This section searches for the thickness of a film with (110) faces that gives ZrCd2 (I4/mmm) a density of states near the Fermi level of 1.337 states/eV per atom, within 0.030 states/eV per atom, using PBEsol in VASP 6.6.1. The workflow can run calculations only at 4.4, 6.6, 8.8 and 11 Å.

The search begins with a run at 8.8 Å, which gives 0.865 states/eV per atom. This is below the target, and one run does not show which way to go, so a second run is made at 11 Å. It gives 0.790 states/eV per atom. Since the last step went the wrong way, we switch to 6.6 Å and get 0.963 states/eV per atom. We moved in the right direction but are not there yet. Going further, to 4.4 Å, gives 1.337 states/eV per atom. That is close enough to 1.337 states/eV per atom to fall within the tolerance, and the search stops after four runs.